## Screening mercury-doped crystals for a chosen substitution energy

This search covers 13 mercury-doped crystals. The target is a substitution energy of 7.51 eV, within 0.20 eV, and each candidate gets its own MACE-MPA-0 run in MACE 0.3.16.

For each candidate, the distance to the site's neighbours is known from earlier calculations:

| candidate | crystal structure | defect | mean distance to neighbours (Å) |
|---|---|---|---|
| Al4GaInN6 | P3m1 | Hg-doped, cell of 36 atoms | 2.25 |
| AlAgSe2 | I-42d | Hg-doped, cell of 32 atoms | 2.68 |
| AlGaCdS4 | P2 | Hg-doped, cell of 28 atoms | 2.60 |
| MgAlInO4 | R3m | Hg-doped, cell of 28 atoms | 2.22 |
| ScInO3 | R32 | Hg-doped, cell of 40 atoms | 2.42 |
| Ga4B2SbP5 | P3m1 | Hg-doped, cell of 48 atoms | 2.47 |
| BeAuSb | P6_3mc | Hg-doped, cell of 24 atoms | 2.75 |
| MgZnCd4S6 | P3m1 | Hg-doped, cell of 48 atoms | 2.58 |
| AlGa2In3N6 | Cm | Hg-doped, cell of 36 atoms | 2.29 |
| Mg2Al5 | I4/mmm | Hg-doped, cell of 35 atoms | 3.01 |
| Li3TlTe3 | Pm-3m | Hg-doped, cell of 28 atoms | 2.97 |
| Li8AlGa3Rh4 | P-43m | Hg-doped, cell of 32 atoms | 2.73 |
| GaIn2SbAs2 | P3m1 | Hg-doped, cell of 36 atoms | 2.77 |

Earlier results show a trend for mercury-doped crystals. A larger distance to the site's neighbours usually comes with a lower substitution energy. We choose candidates with this in mind.

We calculate Hg-doped AlGaCdS4 first and get 1.10 eV.

Since the result is too low, the next candidate has a smaller distance to the site's neighbours: Hg-doped MgAlInO4, at 2.22 Å, giving 7.39 eV.

This crystal is the one we were looking for.